A crystal with a target electron affinity among films with (010) faces

Among 13 films with (010) faces, the aim is one with an electron affinity of 3.49 eV, within 0.04 eV. Candidates are calculated one after another with PBEsol in GPAW 26.7.0. Earlier calculations already give the band gap of every candidate. They are listed below.

| candidate | crystal structure | film | band gap (eV) |
|---|---|---|---|
| AlIn2Sb2P(010) | Imm2 | 8.8 Å | 0.38 |
| NaLiSb2Se4(010) | Cm | 14.3 Å | 0.33 |
| Si4GeSn(010) | Imm2 | 8.0 Å, H-capped | 0.79 |
| CsPbI3(010) | Pnma | 7.1 Å | 2.47 |
| TiSiN2O(010) | Cc | 11.6 Å | 1.86 |
| Bi3SbTe3S3(010) | Cm | 6.3 Å | 0.81 |
| Ge3Sn3Te3SeS2(010) | Cm | 6.2 Å | 0.45 |
| Al6Sb3As2P(010) | Cm | 18.7 Å | 0.42 |
| CaH2(010) | Pnma | 3.5 Å | 3.20 |
| SnPb5Se6(010) | C2/m | 12.9 Å | 0.52 |
| Pb3TeSe2(010) | P2_1/m | 4.4 Å | 1.33 |
| AlIn4As2P3(010) | Cm | 4.2 Å | 1.69 |
| Ga3InAs4(010) | Cm | 6.1 Å | 0.84 |

Earlier results for films with (010) faces show that those with a larger band gap mostly have a smaller electron affinity. I used this to choose the candidates.

I started with CaH2(010). Its electron affinity comes out as 1.87 eV.

That is too low, so the next candidate has a smaller band gap: Pb3TeSe2(010), at 1.33 eV. It gives 3.47 eV.

So this crystal is the one that was wanted, and no further candidates need to be checked.